Aim: find the share of B replaced by Al at which BN (zinc blende) has a lattice parameter a of 4.42 Å (tolerance 0.04 Å). Method: PBE, run in Quantum ESPRESSO 7.5. The available settings are 0, 25, 75 and 100 %. No runs are possible between or beyond them.

The first calculation, at 25 %, comes out at 3.84 Å.

The value is too low, but a single run gives no direction. Tried 100 % next and got 4.40 Å.

Inside the tolerance, so search finished. Total: two runs.